At which strain along [001] under uniaxial stress does the volume per atom of MnTlF3 (cubic perovskite) reach 16.228 Å³, within 0.008 Å³? This section answers the question with PET-OMat-S calculations in UPET 0.3.1. Keep in mind that the settings are fixed in advance. Only 0, +0.75, +1.5 and +2.25 % can be used.

The first run, at 0 %, gives 16.068 Å³. We know that stretching a crystal usually gives it more volume. With the current value too low, this points to +0.75 % as the next setting, which gives 16.119 Å³. A linear estimate from the last two runs puts the target near +2.35 %. The nearest setting we can use is +2.25 %. It gives 16.225 Å³. With this result close enough to 16.228 Å³, the search ends after three runs.

Here is an overview of all the runs, given in the same order as they were made.

| strain (%) | volume per atom (Å³) |
|---|---|
| 0 | 16.068 |
| 0.75 | 16.119 |
| 2.25 | 16.225 |